For Si4SnC5 (P3m1), we look for the biaxial strain in the (0001) plane at which the volume per atom equals 11.55 Å³ to within 0.02 Å³. Each run uses PET-OMAD-S in UPET 0.3.1. The setting can take the values -0.8, 0, +0.8 and +1.6 %, and runs at intermediate settings are not possible.

A first run at −0.8 % yields 11.24 Å³. The value so far is too low. Since stretching a crystal usually gives it more volume, the next run moves to 0 %. It gives 11.40 Å³. From the last two runs, a linear estimate gives +0.75 %. At +0.8 %, the closest available setting, the result is 11.56 Å³. This is within the tolerance, so the search stops here.